This search concerns VN (NiAs type): which share of N replaced by S brings its density of states near the Fermi level to 0.63 states/eV per atom, within 0.01 states/eV per atom? Each run is a calculation with r2SCAN in VASP. The available settings are limited to 0, 5.56, 12.5 and 25 %, and no runs can be made at other values.

The initial run at 0 % gives a value of 0.50 states/eV per atom. The first value, obtained at the extreme setting, falls short of the target. Only one side is left open, and the next run, with 12.5 %, gives 0.55 states/eV per atom. The last two runs, joined by a straight line, point to about 32.5 %. At 25 %, the nearest setting available, the result is 0.63 states/eV per atom. This agrees with the target of 0.63 states/eV per atom within the tolerance. The search stops.